**Strain along [010] under uniaxial stress and the minimum direct gap of SrHgPBr (Pmm2)**

This section asks one question. What strain along [010] under uniaxial stress gives SrHgPBr (Pmm2) a minimum direct gap of 1.63 eV, within 0.01 eV? Runs with HSE06@PBE in GPAW settle it. Before these calculations, the structures were relaxed with a different method, PBE+D3(BJ). Only the settings -2, -1, 0, +1 and +2 % are available for runs.

The first run, at 0 %, gives 1.53 eV. This value is too low. With only one run, the direction is open. A second run at -2 % gives 1.62 eV. The result lies within the tolerance. No further runs are needed.